Finding a crystal with a given mean nearest-neighbour distance among crystals of space group Pnma

Which of 15 crystals of space group Pnma has a mean nearest-neighbour distance of 1.984 Å, within 0.060 Å? We answer this one candidate at a time. Each calculation uses PBE in VASP 6.6.1. We already know the mean atomic mass of every candidate. The table lists these values.

<table>
<tr><th>candidate</th><th>mean atomic mass (u)</th></tr>
<tr><td>SrZrO3</td><td>45.37</td></tr>
<tr><td>TeO3</td><td>43.90</td></tr>
<tr><td>Ba2Sn</td><td>131.12</td></tr>
<tr><td>PbAs2S4</td><td>69.33</td></tr>
<tr><td>CoRhAs</td><td>78.92</td></tr>
<tr><td>SrHfO3</td><td>62.82</td></tr>
<tr><td>NiB</td><td>34.75</td></tr>
<tr><td>MoAs</td><td>85.44</td></tr>
<tr><td>MgCO3</td><td>16.86</td></tr>
<tr><td>GaPd2</td><td>94.19</td></tr>
<tr><td>FeP</td><td>43.41</td></tr>
<tr><td>CsPbI3</td><td>144.16</td></tr>
<tr><td>RuSi</td><td>64.58</td></tr>
<tr><td>PdSn</td><td>112.56</td></tr>
<tr><td>TlAgSe</td><td>130.41</td></tr>
</table>

We limit the rule to crystals of space group Pnma. For these, earlier results show that a higher mean atomic mass mostly means a larger mean nearest-neighbour distance. The next candidate is chosen accordingly.

1. The first candidate is MgCO3. Its mean nearest-neighbour distance comes out as 1.457 Å.
2. This is too low. So a crystal with a higher mean atomic mass comes next. That is SrHfO3, with a mean atomic mass of 62.82 u. It gives 2.182 Å.
3. A straight line through the last two results puts the target at a mean atomic mass of about 50.27 u. Among those left, SrZrO3 comes nearest, at 45.37 u. It gives 2.199 Å.
4. This result of SrZrO3 runs against the guide. So the mean atomic mass is not the only thing that counts. We go on with the search. We need a lower mean atomic mass and take NiB, with 34.75 u. It returns 1.954 Å.

This crystal is the one we were looking for. The search ends.